The pressure at which LaCd (CsCl type) has the wanted density

Goal: find the pressure at which LaCd (CsCl type) has a density of 7.387 g/cm³ (±0.020 g/cm³). All runs used PBEsol in VASP 6.6.1. Runs are only available at 0, 1, 2 and 3 GPa.

The first run, at 0 GPa, gives 7.259 g/cm³.

Pressure raises the density. With the current value too low, that points to 1 GPa, and the run there gives 7.400 g/cm³.

That meets the target: 1 GPa gives 7.400 g/cm³, against 7.387 g/cm³, after two runs.